### Adjusting biaxial strain in the (10-10) plane to reach a chosen maximum zone-centre phonon frequency without LO shift in CuH (wurtzite)

Task: set the biaxial strain in the (10-10) plane so that the maximum zone-centre phonon frequency without LO shift of CuH (wurtzite) is 1212 cm⁻¹, within 2 cm⁻¹. Method: PBEsol. Program: VASP 6.6.1. Calculations can be done at -2, -1, 0, +1 and +2 % and at no other setting.

Run 1 is at -1 %. It gives 1204 cm⁻¹. The value so far is too low. A second run follows at +1 %, to see which way to go. Result: 1183 cm⁻¹.

A linear estimate from the last two runs gives about -1.8 %. The run is made at -2 %, the nearest setting. Result: 1211 cm⁻¹. The target 1212 cm⁻¹ is met within the tolerance. The search ends here.

All runs described above are given below, in order.

```
strain (%),"max. phonon at Γ, no LO shift (cm⁻¹)"
-1,1204
1,1183
-2,1211
```